### Screening crystals with the half-Heusler structure by lattice parameter a

Which of 10 crystals with the half-Heusler structure has a lattice parameter a of 5.8655 Å, within 0.0400 Å? We calculate the lattice parameter a candidate by candidate with PBEsol in VASP 6.6.1. The following table gives the known mean atomic mass of each candidate:

```
candidate,mean atomic mass (u)
MgAuSb,114.35
CrNiSb,77.48
AlCoAg,64.59
LiMgAs,35.39
CePdBi,151.84
CaAuBi,148.68
HfPtSi,133.89
ScAuSi,90.00
VWSi,87.62
MnPtAs,108.31
```

The choice follows a trend seen in earlier results for crystals with the half-Heusler structure. Those with a higher mean atomic mass mostly also have a larger lattice parameter a.

We start with MnPtAs. The calculation gives 5.9237 Å.

This is too high, so we take a crystal with a lower mean atomic mass next: ScAuSi, whose mean atomic mass is 90.00 u. It gives 6.1180 Å.

For ScAuSi the value moves the wrong way. The mean atomic mass guides the search only in part, and we continue. To lower the result, we pick AlCoAg, whose mean atomic mass is lower at 64.59 u. The calculation gives 5.8240 Å.

From a linear estimate through the last two points, the target lies at a mean atomic mass of about 68.18 u. CrNiSb, at 77.48 u, comes closest and returns 5.7998 Å.

The result for CrNiSb moves away from the target, against the rule of thumb. The mean atomic mass is not all that counts. We continue the search. To raise the result, we pick VWSi, whose mean atomic mass is higher at 87.62 u. The calculation gives 5.8468 Å.

This crystal matches the target of 5.8655 Å, and the search stops after five runs.